The task is to determine the share of Ru replaced by Ir that brings the volume per atom of Ru (hcp) to 13.12 Å³, allowing a deviation of 0.04 Å³. Each run is an HSEsol+SOC calculation in the unnamed code. Consider only 0, 25, 50, 75 and 100 %, since runs at any other setting are not possible here.

The run at 0 % returns 12.97 Å³. The first value is too low, and it was obtained at an end of the range. Only one direction is left. Setting 50 % gives 13.36 Å³. A straight line through the last two runs reaches the target at about 19 %. The nearest available setting is 25 %, which gives 13.15 Å³. The value is accepted. In total, three runs were made.